In this section, the thickness of a film with (11-20) faces was sought at which the ionisation energy of InAs (wurtzite) reached 5.344 eV to within 0.010 eV. The runs were made with LDA in SIESTA 5.4.2. Calculations could be performed at 4.3, 6.4, 8.6 and 10.7 Å, and at these settings alone.

Starting at 8.6 Å, the calculation gave 5.226 eV. As the result lay below the target and the direction was not yet known, a second run was made at 4.3 Å. This gave 5.413 eV. Since the results at 4.3 Å and 8.6 Å lay on either side of the target, 6.4 Å was chosen next, between them. The value there was 5.351 eV. This lay within the tolerance of the target, and the search ended there after three runs.